I wanted to know at which strain along [110] under uniaxial stress the volume per atom of NaF (rock salt) reaches 12.247 Å³, within 0.009 Å³. I answered this with calculations using PBEsol in GPAW. Only the settings -3, -2, -1 and 0 % are open to calculation here.

The first run, at -1 %, gives 12.366 Å³. The current value is too high. From physics, stretching a crystal usually gives it more volume. The next setting is therefore -2 %, and there the value is 12.305 Å³. A straight line through the two latest runs points to about -3.0 %. The nearest available setting is -3 %, where I obtained 12.243 Å³. This is within the tolerance, so I ended the search here.

All runs are collected in the following table in the order in which they were carried out.

```
strain (%),volume per atom (Å³)
-1,12.366
-2,12.305
-3,12.243
```